## Finding the pressure that gives TaN (P-62m) the wanted mean nearest-neighbour distance

Here the target is a mean nearest-neighbour distance of 2.0545 Å for TaN (P-62m), within 0.0007 Å, and the quantity we vary is the pressure. Calculations are done with LDA in Quantum ESPRESSO 7.5. Keep in mind that calculations are available only at 0, 3, 6 and 9 GPa, so the answer has to be one of these settings.

At 0 GPa, the first calculation yields 2.0646 Å. So far the result is too high. Recall that pressure usually brings the atoms closer together. Following that, we try 3 GPa next and obtain 2.0597 Å. A linear estimate from the last two points puts the target near 6.2 GPa. We take the closest setting, 6 GPa, and obtain 2.0549 Å. The target is met within the tolerance, and the search is complete.